We calculate the in-plane stress of W2SeS3 (P3m1) with GFN1-xTB in tblite 0.8.0 at several values of the biaxial strain in the (0001) plane, and stop when it reaches 2.5 GPa within 0.6 GPa. At present the workflow accepts just the settings -2.4, -1.2, +1.2 and +2.4 %.

Our first run uses -2.4 % and returns -6.1 GPa. The result so far is too low. Since more stretching needs more tensile stress, the search moves to +1.2 %, which gives 2.6 GPa. The value is close enough to 2.5 GPa, so no further runs follow. If we interpolate between the runs, exactly 2.5 GPa falls at about +1.16 %.